The task is to find, among 10 crystals of space group Cmcm, a crystal with a phonon-limited resistivity at 300 K of 22.3 μΩ cm give or take 0.6 μΩ cm. We work through the candidates one by one, using r2SCAN in the unnamed code.

Earlier calculations provide the Drude plasma energy of every candidate, as listed here.

```
candidate  Drude plasma energy (eV)
AlAg2                          7.55
NiB                            5.09
HfB                            5.10
Rh2W                           4.79
TaSi2                          4.60
Ir2W                           4.42
InAg2                          7.94
ScSi2                          5.44
Pt2W                           3.99
NbB                            4.93
```

When choosing among crystals of space group Cmcm, it helps that a higher Drude plasma energy has mostly gone with a lower phonon-limited resistivity at 300 K in earlier results for such crystals. We let this guide the search.

First up is Ir2W. Its phonon-limited resistivity at 300 K is 21.6 μΩ cm. The value lies below the target, so we turn to Pt2W, whose Drude plasma energy of 3.99 eV is lower. It comes out at 22.7 μΩ cm. This is the crystal we were looking for.